The target is a volume per atom of 25.46 Å³ for PtSn4Se10 (P-3m1), within 0.01 Å³. The corresponding strain along [11-20] under uniaxial stress is located by a sequence of r2SCAN+rVV10 calculations in VASP. The set of settings at which runs are possible is limited to 0, +1, +2 and +3 %.

The search begins at +1 %, where the value is 25.39 Å³. The current value is too low. It is known that stretching a crystal usually gives it more volume. The search therefore moves to +3 %, which yields 25.51 Å³.

From a linear estimate based on the last two runs, the target lies at about +2.2 %. The next run is therefore made at +2 %, the nearest available setting, and gives 25.46 Å³. The target, 25.46 Å³, is thus reached within the tolerance after three runs.